We look for the biaxial strain in the (001) plane at which the density of NbTeF2 (P4/mmm) reaches 4.961 g/cm³, within 0.020 g/cm³, using LDA in GPAW. Any run has to use one of 0, +1.2, +2.4 and +3.6 %.

Starting at 0 %, the calculation yields 5.081 g/cm³.

So far the result is too high. Given that stretching a crystal usually lowers its density, +1.2 % is the natural next step, and it gives 4.971 g/cm³. That is close enough to the target of 4.961 g/cm³, and the search stops here.